# A crystal with a chosen mean nearest-neighbour distance among crystals that contain phosphorus

The task is to find which of 11 crystals that contain phosphorus has a mean nearest-neighbour distance of 1.537 Å, within 0.009 Å. The mean nearest-neighbour distance is calculated for one candidate at a time, with r2SCAN+D3(BJ) in the unnamed code. The mean atomic mass of every candidate is already known. It is listed below.

```
candidate,structure,mean atomic mass (u)
Al2SbP,R3m,52
AlGa2In3P6,Cm,58
Ga3AsP2,P3m1,58
GaInAsP,R3m,73
AlB3PN3,Pmm2,17
Ga2AsP,R3m,61
Nb2As3P,Cm,74
Ga2AsP,P-4m2,61
GaAlP2,I-42d,40
GaP,zinc blende,50
ZnP2,Pna2_1,42
```

The candidates are crystals that contain phosphorus. For such crystals that contain phosphorus, earlier results link a higher mean atomic mass with a larger mean nearest-neighbour distance in most cases. The choice relies on this link.

GaP is calculated first. Its mean nearest-neighbour distance is 2.350 Å. The result is too high. Next comes AlB3PN3, with a lower mean atomic mass of 17 u. Its value is 1.541 Å. This is the crystal sought. The search is complete.